The question for Mg2SiGeN4 (Pc) is which strain along [100] under uniaxial stress puts its transverse strain at 0.452 %, allowing 0.040 % either way. We find out with PET-OMAD-S calculations in UPET. Calculations were possible only at -2, -1, +1 and +2 %.

The search begins at +1 %, with a result of -0.211 %.

The value so far is too low. Since a crystal that is stretched in one direction usually shrinks across it, the next setting should lie on the side that corrects this, so we try -2 %, which gives 0.462 %.

That is close enough to the target of 0.452 %, and the search stops after two runs.